## Setting the strain normal to the plane of GaMo4Se8 (F-43m) by biaxial strain in the (001) plane

The task is to determine the biaxial strain in the (001) plane that brings the strain normal to the plane of GaMo4Se8 (F-43m) to −1.47 % within 0.10 %. All runs use PBEsol in GPAW 26.7.0. Runs are available only at the following settings: -1.6, -0.8, +0.8 and +1.6 %.

At +0.8 %, the first result is −0.74 %. A crystal that is stretched in a plane usually gets thinner across it. With the value too high, this points to +1.6 % as the next setting. Result: −1.54 %.

This satisfies the tolerance, so no further runs are needed. Total: two runs. For reference, interpolating between runs gives about +1.530 % for exactly −1.47 %.